**Finding a target mean nearest-neighbour distance among crystals that contain vanadium**

We search among 8 crystals that contain vanadium for one with a mean nearest-neighbour distance of 1.795 Å within 0.030 Å, computing one candidate after the other with PBEsol in VASP 6.6.1. The table below lists the known mean atomic mass of each candidate.

| candidate | structure | mean atomic mass (u) |
|---|---|---|
| TaV2N3 | P-3m1 | 54 |
| ZrV2IrSi4 | Pm | 62 |
| TaVO5 | Cm | 45 |
| VW2MoO10 | Cm | 48 |
| VWSi2Ge2 | P4/mmm | 73 |
| Li2VWO4 | P-1 | 39 |
| VW | I4_1/amd | 117 |
| HfVO4 | Cm | 49 |

To choose candidates, we use a trend from earlier results: among crystals that contain vanadium, a higher mean atomic mass mostly comes with a larger mean nearest-neighbour distance.

The first candidate is VW, and its mean nearest-neighbour distance comes out as 2.655 Å.

Since the value is too high, we choose TaV2N3, with a lower mean atomic mass of 54 u, and obtain 2.077 Å.

The value lies above the target, so the next candidate has a lower mean atomic mass: TaVO5 at 45 u, giving 1.793 Å.

TaVO5 yields 1.793 Å and meets the target. The search takes three runs.